Goal: a band gap of 4.79 eV, within 0.20 eV. Candidates: 12 crystals that contain aluminium. Method: HSE06@PBE in GPAW, one candidate per run. The geometries used here were relaxed with another method, PBE. Known values of the mean atomic mass for all candidates:

```
candidate            mean atomic mass (u)
AlGa4Sb2P3 (Cm)                     64.23
AlGa3B2P6 (Pm)                      36.97
Al2Ga2Sb3As (C2)                    79.20
Al4As3F3 (Cm)                       38.97
MgZrAl2O6 (R32)                     26.55
Y3Al3Sb2N8 (Pm)                     43.95
Al4SiGeS10 (Pmn2_1)                 33.08
Li2AlAgN2 (Pmn2_1)                  29.46
AlInSbAs (Pmn2_1)                   84.62
Al2GaN3 (Immm)                      27.62
ZnAl2O4 (spinel)                    26.19
Al3Ga3As2P4 (Pmm2)                  46.99
```

We choose by mean atomic mass. For crystals that contain aluminium, a higher mean atomic mass has mostly gone with a smaller band gap.

The calculation for AlGa4Sb2P3 comes first. It gives a band gap of 1.09 eV.

That is too low. So a crystal with a lower mean atomic mass is next: ZnAl2O4, with 26.19 u. It gives 5.68 eV.

Draw a straight line through the last two results. It meets the target at a mean atomic mass of about 33.57 u. So we try Al4SiGeS10, whose mean atomic mass is 33.08 u. It gives 3.02 eV.

A linear estimate from the last two results gives a mean atomic mass of about 28.50 u. The closest remaining candidate is Al2GaN3 (27.62 u). Its result is 3.76 eV.

This is too low, so we need a lower mean atomic mass. MgZrAl2O6 has 26.55 u. Its result is 5.61 eV.

Step back over the results. The rule and the values so far bound the mean atomic mass from 26.55 u to 27.62 u. No untried candidate fits inside these bounds. Best value reached: 5.61 eV, for MgZrAl2O6. Runs made in total: five runs.